The volume per atom of CuI (P3m1) is to be brought to 24.47 Å³ (tolerance 0.08 Å³) by varying the biaxial strain in the (0001) plane. Each run uses MACE-MPA-0+D3(BJ) in MACE 0.3.16. The calculations can be done at -2, -1, 0, +1 and +2 % and at no other settings.

The first calculation, at 0 %, yields 25.30 Å³. Current value: too high. Since stretching a crystal usually gives it more volume, the next setting is -1 %. Result: 24.90 Å³. The last two runs, joined by a straight line, put the target near -2.1 %. At -2 %, the nearest setting, the result is 24.49 Å³. That meets the target 24.47 Å³ within tolerance. Search stopped after three runs.